Which share of S replaced by Te gives the wanted shear modulus for LaS (rock salt)

At which share of S replaced by Te does the shear modulus of LaS (rock salt) equal 32 GPa, within 1 GPa? Calculations with PBEsol in VASP settle it. The search is limited to 0, 25, 50, 75 and 100 %. Runs cannot be made at any other setting.

At 75 %, the first calculation gives 28 GPa.

The value is below the target. One run does not show which way to go. So a second run is made at 50 %, giving 32 GPa.

The result meets the target of 32 GPa within the tolerance. The search stops after two runs.